Finding the strain along [110] under uniaxial stress that gives TiO2 (P4_2/mnm) a target volume per atom

Calculations with PBEsol in Quantum ESPRESSO are used to find out at which strain along [110] under uniaxial stress the volume per atom of TiO2 (P4_2/mnm) equals 10.59 Å³, to within 0.02 Å³. Only the settings 0, +1.5, +3 and +4.5 % can be computed.

A first run is made at 0 %. It gives 10.34 Å³. The next setting follows from the fact that stretching a crystal usually gives it more volume. Since the value so far is too low, the run is made at +1.5 %, and the result is 10.46 Å³.

A linear estimate from the last two results places the target near +3.1 %. The next run is therefore at +3 %, the closest setting available, and it gives 10.58 Å³. This result is within the tolerance, so the search ends here.